This search looks among 9 crystals of space group P-3m1 for one whose density is 4.588 g/cm³ within 0.200 g/cm³, calculating candidates one by one with r2SCAN in the unnamed code. Each candidate's mean atomic mass, already known, appears in the table below.

\begin{tabular}{lr}
\hline
candidate & mean atomic mass (u) \\
\hline
Al2O3 & 20 \\
Na & 23 \\
Pb5Bi2Te2S6 & 127 \\
Ba3P2 & 95 \\
SrAl2H2 & 29 \\
Ga2O3 & 37 \\
AlNi2 & 48 \\
In2O3 & 56 \\
K2Br3 & 64 \\
\hline
\end{tabular}

Since earlier results for crystals of space group P-3m1 show a higher mean atomic mass mostly accompanying a higher density, the search among them relied on this tendency.

The first candidate is SrAl2H2, whose density comes out as 2.848 g/cm³. Since the result lies below the target, we turn to a crystal with a higher mean atomic mass, namely AlNi2 (48 u), which yields 7.123 g/cm³. A linear estimate from the last two results places the target near a mean atomic mass of 37 u, so we take Ga2O3, the closest remaining candidate at 37 u, which yields 5.869 g/cm³. Taken together, the results so far and the rule that guided the search place the wanted crystal at a mean atomic mass between 29 u and 37 u, yet none of the candidates still untried falls in that interval. The closest result came from Ga2O3, at 5.869 g/cm³, and the search ends here after three runs.